Here the task is to tune the biaxial strain in the (001) plane until the density of BP (zinc blende) is 2.95 g/cm³, within 0.01 g/cm³. The runs are done with PBEsol in VASP. The available runs cover -2.4, -1.2, 0, +1.2 and +2.4 %, and no other settings.

Starting at 0 %, we obtain 3.00 g/cm³.

The current value is too high. We know that stretching a crystal usually lowers its density. That points to +2.4 % as the next setting, and it gives 2.90 g/cm³.

Drawing a straight line through the last two results, we expect the target at about +1.2 %. We run at the closest available setting, +1.2 %, and get 2.95 g/cm³.

That meets the target of 2.95 g/cm³ within the tolerance, and the search ends.